Among 12 cadmium-doped crystals, one is to be found whose substitution energy equals 3.137 eV within a tolerance of 0.200 eV. The candidates are calculated one after another, with PET-OMat-S in UPET. The following values of the distance to the site's neighbours are available from earlier calculations.

| candidate | crystal structure | defect | mean distance to neighbours (Å) |
|---|---|---|---|
| Au5Sn | R32 | Cd-doped, cell of 24 atoms | 2.9677 |
| NaMo3S3 | P6_3/m | Cd-doped, cell of 28 atoms | 3.3402 |
| Ca2SnO4 | Pbam | Cd-doped, cell of 28 atoms | 2.2631 |
| BPO4 | I-4 | Cd-doped, cell of 30 atoms | 2.1135 |
| GaInO3 | P6_3/mmc | Cd-doped, cell of 30 atoms | 2.2125 |
| K2NaCl3 | P-3m1 | Cd-doped, cell of 24 atoms | 3.0469 |
| NbAu3Te4 | P-43m | Cd-doped, cell of 32 atoms | 2.8279 |
| ZnAl4Cu | I422 | Cd-doped, cell of 24 atoms | 2.7699 |
| Al2In3As4P | R3m | Cd-doped, cell of 30 atoms | 2.6783 |
| TiSb2 | I4/mcm | Cd-doped, cell of 24 atoms | 3.0129 |
| ReSi | P2_13 | Cd-doped, cell of 32 atoms | 2.8168 |
| InCu4Au3Sn4 | P4mm | Cd-doped, cell of 24 atoms | 2.9265 |

Earlier results for cadmium-doped crystals show that those with a larger distance to the site's neighbours mostly have a lower substitution energy. This is used to guide the choice of the next candidate. Cd-doped ReSi is calculated first. The result is 2.308 eV. Since the result falls short of the target, the next candidate should have a smaller distance to the site's neighbours. Cd-doped Al2In3As4P is chosen (2.6783 Å), and 0.939 eV is obtained. For Cd-doped Al2In3As4P, the value departs from the target instead of approaching it, which shows that the distance to the site's neighbours is not the only factor. The search goes on. As the result is too low, Cd-doped GaInO3 is taken next, its distance to the site's neighbours of 2.2125 Å being smaller. The calculation gives 3.261 eV. Since the target of 3.137 eV is met within the tolerance, this crystal is taken as the answer.